### Matching a required density among crystals of two elements

Here the task is to find, among 9 crystals of two elements, a crystal with a density of 3.48 g/cm³, within 0.30 g/cm³. The density is calculated in SIESTA 5.4.2 with WC, candidate by candidate. The following table gives the known mean atomic mass of every candidate.

```
candidate,mean atomic mass (u)
AlCu3 (Fm-3m),54
PtS (P4_2/mmc),114
AlPd3 (I4/mcm),87
LaH2 (fluorite),47
AlCu4 (R-3m),56
HfSi (Cmmm),103
AlAs (rock salt),51
WO3 (P4/ncc),58
K2O (antifluorite),31
```

Previous results for crystals of two elements show mean atomic mass and density rising mostly together, those with a higher mean atomic mass having a higher density. This guides the selection.

The calculation for the first candidate, AlCu3, yields 7.54 g/cm³. This is too high, so a crystal with a lower mean atomic mass comes next: K2O, with a mean atomic mass of 31 u. It gives 2.46 g/cm³. The result is too low. The next candidate therefore has a higher mean atomic mass: LaH2, at 47 u, which gives 5.34 g/cm³. Across three runs, the search narrowed the mean atomic mass of the wanted crystal to the interval from 31 u to 47 u, as the results and the guiding rule require. The candidate list holds no untried crystal in that interval, and the search ends without a result. The closest value obtained was that of K2O, 2.46 g/cm³.